# Reaching a chosen Fermi velocity in Al (fcc) by adjusting the strain along [111] under uniaxial stress

The target is a Fermi velocity of 14.84 ×10⁵ m/s (within 0.02 ×10⁵ m/s) for Al (fcc). Calculations with PBEsol in VASP locate the required strain along [111] under uniaxial stress. Runs are available at -2, -1, 0, +1 and +2 % and at no intermediate values.

The first run, at -2 %, gives 14.71 ×10⁵ m/s. Starting from the outermost setting produced a result that was too low. This leaves one side of the range, and -1 % is tried next, giving 14.84 ×10⁵ m/s. This value is within the tolerance, and the search stops here after two runs.